Target: a mean nearest-neighbour distance of 1.578 Å for Mg3B2O6 (Pnnm), within 0.001 Å. The setting varied is biaxial strain in the (010) plane, and each run uses PBEsol in VASP 6.6.1. Runs can be performed only at -1.5, -0.75, 0, +0.75 and +1.5 %.

At -0.75 %, the first result is 1.568 Å. The value so far is too low. Since stretching a crystal usually moves its atoms apart, the next setting is +0.75 %, which gives 1.575 Å. A linear estimate from the last two runs puts the target near +1.39 %. The closest setting available, +1.5 %, gives 1.578 Å. That is close enough to 1.578 Å, and the search finishes here.

For reference, the runs are tabulated here in the sequence in which they were made.

\begin{tabular}{lr}
\hline
strain (\%) & mean nearest-neighbour distance (Å) \\
\hline
-0.75 & 1.568 \\
0.75 & 1.575 \\
1.5 & 1.578 \\
\hline
\end{tabular}